### Crystals that contain silicon: crystal with a given Young's modulus

Target: a Young's modulus of 123.9 GPa within 9.0 GPa. Candidates: 10 crystals that contain silicon. Calculations: PBE, VASP, one at a time. The mean nearest-neighbour distance of each candidate is known from earlier calculations:

| candidate | mean nearest-neighbour distance (Å) |
|---|---|
| ZrFePdSi2 (I-4m2) | 2.4608 |
| HfSiO4 (I4_1/amd) | 1.7203 |
| MnNi2Si (Heusler) | 2.4663 |
| Si7Pb (I-42m) | 2.4032 |
| YbZrSi2 (Amm2) | 2.6402 |
| Si4SnC5 (P3m1) | 1.9087 |
| WSiAs (P4/nmm) | 2.5795 |
| ZrNiPtSi2 (I-4m2) | 2.4588 |
| Si5PbC6 (P31m) | 1.9222 |
| MoSiC2 (P-4m2) | 1.9478 |

In earlier results for crystals that contain silicon, the Young's modulus is mostly lower where the mean nearest-neighbour distance is larger. This is used to select among the candidates. First, HfSiO4. Result: 274.5 GPa. Above the target, so the choice moves to a larger mean nearest-neighbour distance. Si7Pb (2.4032 Å) gives 124.0 GPa. The target is 123.9 GPa, and this crystal meets it. Total: two runs.